Which of 10 films that contain rhodium has a density of states near the Fermi level of 0.285 states/eV per atom, to within 0.030 states/eV per atom? We calculate the density of states near the Fermi level with r2SCAN in the unnamed plane-wave code, one candidate at a time. From earlier calculations, the candidates have these values of mean nearest-neighbour distance:

| candidate | crystal structure | film | mean nearest-neighbour distance (Å) |
|---|---|---|---|
| AlRh(110) | CsCl type | 17.0 Å | 2.5357 |
| Rh2SiGe(010) | Pmc2_1 | 19.3 Å | 2.3830 |
| ThRhSi3(100) | I4mm | 6.4 Å | 2.5024 |
| NiRhAs(001) | P4/nmm | 12.2 Å | 2.4040 |
| Pt5Rh(110) | P4/mmm | 5.8 Å | 2.7050 |
| MnRhSb(110) | half-Heusler | 6.4 Å | 2.5804 |
| Al2RhRu(110) | P4/mmm | 4.2 Å | 2.5285 |
| Co3Rh(311) | Cu3Au type | 6.5 Å | 2.4106 |
| VRh5Ir3(100) | – | 8 Å, Ir at the surface | 2.5754 |
| YRh2Ge2(100) | I4/mmm | 8.2 Å | 2.5323 |

Among films that contain rhodium, a larger mean nearest-neighbour distance has mostly gone together with a higher density of states near the Fermi level in earlier results, and we use this to choose.

The search begins with MnRhSb(110), which gives 0.594 states/eV per atom. The result lies above the target. We therefore move to ThRhSi3(100), with a smaller mean nearest-neighbour distance of 2.5024 Å, and obtain 0.486 states/eV per atom. To bring the value down, we pick Co3Rh(311), whose mean nearest-neighbour distance of 2.4106 Å is smaller. This yields 0.815 states/eV per atom. Contrary to the rule of thumb, Co3Rh(311) takes us further from the target. The mean nearest-neighbour distance is clearly not the only factor, and the search goes on. To bring the value down, we pick Rh2SiGe(010), whose mean nearest-neighbour distance of 2.3830 Å is smaller. This yields 0.311 states/eV per atom. The calculation for Rh2SiGe(010) gives 0.311 states/eV per atom, which is within the tolerance. The search took four runs.